## Which shear strain between [100] and [001] yields the wanted band gap in Al3Ga3AsP5 (P1)

The goal is the shear strain between [100] and [001] at which Al3Ga3AsP5 (P1) has a band gap of 1.469 eV, to within 0.020 eV. Each run uses PBE+D3(BJ) in SIESTA. The structures were relaxed beforehand with PBE. Calculations can be done for 0, +1.5, +3 and +4.5 % and for no other setting.

The first setting tried is 0 %. It yields 1.535 eV. The value from the first run is too high. That run used an extreme setting, so every remaining setting lies on one side. We try +3 % next and get 1.352 eV. A linear estimate from the last two points gives about +1.1 %. We run the closest available setting, +1.5 %, and get 1.466 eV. This meets the target, 1.469 eV, within the tolerance. The search took three runs.